Using PBEsol in VASP, we determined the biaxial strain in the (001) plane required for the band gap of Si2GeSn3N8 (Pm) to equal 0.979 eV within 0.010 eV. Runs are available at -3.6, -2.4, -1.2 and 0 % and at no other settings.

The first calculation, at 0 %, gave 1.201 eV.

An extreme setting was used for the first run, and its value exceeded the target. The remaining candidates therefore all lay to one side of it. Moving to -1.2 % gave 1.156 eV.

The value moved towards the target without reaching it. A further calculation at -2.4 % returned 1.085 eV.

A linear estimate based on the last two runs places the target near -4.2 %. We therefore calculated at -3.6 %, the closest available setting, and obtained 0.981 eV.

The result is within the tolerance, and no further runs were needed. In total the search took four runs.